The target is a mean nearest-neighbour distance of 1.972 Å for NbB2 (P6/mmm), to within 0.003 Å. The setting varied is biaxial strain in the (0001) plane, and each run uses PET-OMAD-S in UPET. Calculations are available only at the following settings: -2.4, -1.2, 0, +1.2 and +2.4 %.

The first run, at +2.4 %, gives 2.034 Å. At this point the value is too high. From physics, stretching a crystal usually moves its atoms apart, so 0 % comes next, with a result of 2.002 Å. Drawing a straight line through the two latest results puts the target near −2.2 %. At −2.4 %, the nearest setting, the result is 1.974 Å. That result meets the target of 1.972 Å within the tolerance, so no further runs are needed.